Among 9 crystals of three elements, a crystal with a density of 4.11 g/cm³, to within 0.20 g/cm³, was sought. Candidates were calculated one after another with PBEsol, using VASP 6.6.1. Values of the mean atomic mass, already known for every candidate, are given in the table below.

```
candidate,mean atomic mass (u)
AlGa5As6 (Cm),68.8
HfNb3B8 (P6/mmm),45.3
ZnAgN (P6_3/mmc),62.4
LaLuS2 (P4/mmm),94.5
NaLi2Ga2 (I4/mmm),35.3
GaInN2 (P3m1),53.1
NaLi3Se2 (Cmme),33.6
AuPdSn2 (P-3m1),135.2
Ti3NbAl4 (P4/mmm),43.1
```

In earlier results for crystals of three elements, crystals whose mean atomic mass was higher mostly also had a higher density. Candidates were chosen with this in mind.

1. Starting with NaLi2Ga2, the calculation gave 2.83 g/cm³.
2. The value lay below the target, so the search moved to a higher mean atomic mass. For HfNb3B8, with 45.3 u, the calculation gave 8.14 g/cm³.
3. To lower the result, a candidate with a lower mean atomic mass was selected, namely Ti3NbAl4 (43.1 u). It gave 4.50 g/cm³.

After three runs, the search was closed without a result. The rule that guided it, applied to the values already obtained, called for a mean atomic mass between 35.3 u and 43.1 u. No candidate that remained untried fell within these bounds, and the nearest value found was 4.50 g/cm³, for Ti3NbAl4.